Here 10 crystals that contain scandium are checked one at a time for a refractive index at 589 nm with excitons of 2.064, to within 0.020, using HSE06+BSE in VASP 6.6.1. The structures come from an earlier relaxation with r2SCAN. We have the energy of the first bright exciton for all candidates from earlier calculations. They are listed here.

\begin{tabular}{lrr}
\hline
candidate & structure & first bright exciton (eV) \\
\hline
YScNb2O8 & I-4 & 4.70 \\
Sc2SiSnO7 & Cm & 5.18 \\
ScBO3 & R-3c & 5.47 \\
ScZnGaO4 & R3m & 3.77 \\
ScNbO4 & I4\_1/a & 4.63 \\
Sc2Ge2O7 & C2/m & 5.50 \\
Sc2TiSnO7 & Cm & 4.60 \\
ScTaO4 & P2/c & 5.29 \\
Sc2Si2O7 & C2/m & 5.81 \\
ScNbO4 & P2/c & 4.65 \\
\hline
\end{tabular}

We can use a trend seen before in crystals that contain scandium: a higher energy of the first bright exciton mostly comes with a lower refractive index at 589 nm with excitons. It points to the next candidate. The first candidate is ScNbO4 (P2/c). Its refractive index at 589 nm with excitons comes out at 2.348. That is too high, so next is a crystal with a higher energy of the first bright exciton. This is Sc2Si2O7, at 5.81 eV, and it gives 1.907. The linear estimate is an energy of the first bright exciton of about 5.40 eV. ScBO3, whose energy of the first bright exciton is 5.47 eV, comes nearest and gives 1.982. By a linear estimate, the target needs an energy of the first bright exciton of about 5.10 eV. Among the remaining crystals, Sc2SiSnO7 is closest at 5.18 eV. Its result is 1.987. The last result sits below the target. Next comes YScNb2O8, with its lower energy of the first bright exciton of 4.70 eV, and it gives 2.295. The search stops here without a match. Going by the results so far and the rule behind the search, the crystal we want should have an energy of the first bright exciton between 4.70 eV and 5.18 eV, but none of the untried candidates falls in that range. The closest result was for Sc2SiSnO7, at 1.987.